Shear modulus of crystals of four elements: search for a target value

The search looks among 10 crystals of four elements for one with a shear modulus of 54.9 GPa, within 3.0 GPa. Candidates are calculated one by one with SevenNet-l3i5 in SevenNet. Earlier calculations give the formation energy for every candidate, as listed below.

```
candidate           formation energy (eV/atom)
Ba3Nb2PbO9 (P-3m1)                       -2.56
Ba3TiSn2O9 (P-3m1)                       -2.49
Lu3Al4InO12 (R3)                         -3.05
Zr2HfSiO8 (Pmmm)                         -3.02
GaIn2Te2Se (P3m1)                        -0.32
CoNiRu2Si8 (R3m)                         -0.41
LaTi2BiO6 (P4/mmm)                       -2.61
MnFe2Ni2Pd (Cm)                          -0.04
Al3InSb2As2 (Pmm2)                       -0.26
Al4CSN2 (I-42m)                          -0.90
```

Earlier data on crystals of four elements show that the shear modulus is mostly lower where the formation energy is higher. This holds for crystals of four elements and directs the search. The search starts with Ba3TiSn2O9, which gives 92.4 GPa. With the value too high, the next candidate is CoNiRu2Si8, with a higher formation energy (-0.41 eV/atom). It yields 24.3 GPa. The target lies above this value, so Al4CSN2, at a lower formation energy of -0.90 eV/atom, is calculated next: 70.4 GPa. The results so far and the rule guiding the search place the wanted crystal at a formation energy between -0.90 eV/atom and -0.41 eV/atom. No untried candidate falls in this range. The closest result was that of Al4CSN2, at 70.4 GPa.